### Adjustment of the strain normal to the plane of CoNi2PdSi4 (Pm) by variation of the biaxial strain in the (001) plane

The strain normal to the plane of CoNi2PdSi4 (Pm) is to be brought to 2.9 %, within 0.3 %, by choice of the biaxial strain in the (001) plane. Runs at several settings are calculated with PET-MAD-S 1.6 in UPET. Runs can be performed at the following settings only: -3, -1.5, +1.5 and +3 %.

A first run at +3 % gives -3.1 %.

Because a crystal that is stretched in a plane usually gets thinner across it, a value that is too low indicates on which side the next setting should lie. The setting -1.5 % was taken and yielded 1.4 %.

The linear estimate from the last two runs is about -3.0 %. At -3 %, the closest setting available, 3.0 % is obtained.

The target of 2.9 % is reached within the tolerance. No further settings were tried.